**Crystals that contain gallium: finding a crystal by its formation energy**

Among 11 crystals that contain gallium, find one with a formation energy of -0.261 eV/atom to within 0.060 eV/atom. Each candidate needs its own PBEsol calculation in VASP 6.6.1.

We start from known values. Earlier calculations give the volume per atom listed here for each candidate.

| candidate | structure | volume per atom (Å³) |
|---|---|---|
| Sc4AlGa2InN8 | Cm | 10.601 |
| YSc4GaN6 | Cm | 11.547 |
| CrGaF5 | Immm | 12.827 |
| Al4GaSb4As | Cm | 27.880 |
| Sc2AlGa3PN5 | P3 | 13.251 |
| Ga5As2P3 | I-4m2 | 21.080 |
| ScGaGeO | R-3m | 16.208 |
| AlGa2InAs2N2 | P3m1 | 17.599 |
| Ga2AsP | Cm | 21.318 |
| YGa3In2N6 | P3m1 | 13.779 |
| Mg4GaSb | R-3m | 23.940 |

Earlier work on crystals that contain gallium helps here. In those crystals, the formation energy mostly rises as the volume per atom rises. So we pick candidates accordingly.

The first candidate is ScGaGeO. Its formation energy comes out at -1.303 eV/atom. A larger volume per atom should bring the value up. So we try Mg4GaSb, at 23.940 Å³. The result is -0.222 eV/atom. That is the crystal we wanted. It took two runs.